### Biaxial strain in the (100) plane as a control on the minimum direct gap of Mg3HgO4 (Cmmm)

Our target is a minimum direct gap of 1.125 eV for Mg3HgO4 (Cmmm), within 0.005 eV. We vary the biaxial strain in the (100) plane and calculate each setting with revPBE in FLEUR MaX-R8.1. All structures here are relaxed beforehand with PBE. Runs are available at -2.25, -1.5, -0.75 and 0 % and at no other setting, so the answer must be one of these.

We begin at 0 %, which gives 1.104 eV. Our first choice is the setting at one end of the range, and the result is too low. Only one side is left to search. We continue with -1.5 %, which gives 1.157 eV. The last two runs, joined by a straight line, put the target at about -0.59 %. We take -0.75 % as the nearest setting and find 1.127 eV. We are now within the tolerance, so no further run is needed. The search takes three runs in total.